# Which biaxial strain in the (001) plane gives AlGa5N6 (Cm) the minimum direct gap I want

At which biaxial strain in the (001) plane does the minimum direct gap of AlGa5N6 (Cm) reach 1.886 eV, within 0.030 eV? I answered this with PBE calculations in Quantum ESPRESSO. Runs are possible at -3, -1.5, 0, +1.5 and +3 % and at no other settings.

I started at 0 %, which gives 2.088 eV. Too high so far. With only one point the direction is unclear, so the second run is at -1.5 %, giving 2.166 eV. The linear estimate from the last two points is about +3.9 %. I ran the closest available setting, +3 %, and got 1.627 eV. Drawing a straight line through the last two results puts the target near +0.8 %. So next is +1.5 %, giving 1.869 eV. The target of 1.886 eV is met within the tolerance, and the search stops.